Among 13 crystals of four elements, we looked for a density of 9.468 g/cm³, within 0.300 g/cm³. The density was computed with SevenNet-0 in SevenNet for one candidate at a time. Below, the candidates are listed with their known mean atomic mass.

```
candidate,structure,mean atomic mass (u)
HfTaSnO6,Imm2,63.79
Co3Rh3WMo,P-4m2,95.66
Pt2Ir2Si3Ge,Pm,116.44
GeSnPbC,P3m1,102.64
InCuW2O8,P2,56.17
LiMg2Co3O8,R3m,25.74
ZrHfW2C4,C2/m,85.68
La2TeSO,I-4m2,90.70
HfZn2PbO6,R3,61.24
Li4Zn4AsP3,P-43m,38.09
PbSbAsO6,P312,55.54
LaGdV2O6,P4/mmm,49.40
MgZn2CdS4,Cm,49.46
```

Among crystals of four elements, a higher mean atomic mass mostly goes with a higher density, according to earlier results. This trend guided the search.

1. The first calculation, for HfZn2PbO6, gives 8.252 g/cm³.
2. To raise the result, we chose HfTaSnO6, whose mean atomic mass is higher (63.79 u). This gives 9.264 g/cm³.

It is therefore the crystal we were looking for. The search took two runs.